Target: a maximum zone-centre phonon frequency without LO shift of 752 cm⁻¹ (tolerance 2 cm⁻¹) for GeO2 (rutile), adjusted through the biaxial strain in the (001) plane. Method: PBE, VASP. The computed settings are restricted to 0, +0.75, +1.5 and +2.25 %.

Starting at 0 %, the calculation gives 786 cm⁻¹. A value that is too high at the very end of the range leaves only the settings on one side to be tried, and the search accordingly moved to +1.5 %, where the result was 762 cm⁻¹.

From a straight line through the previous two runs, the target is expected at about +2.12 %. The next run was therefore made at +2.25 % and gives 751 cm⁻¹. The result agrees with the target of 752 cm⁻¹ within the tolerance, so no further runs were made.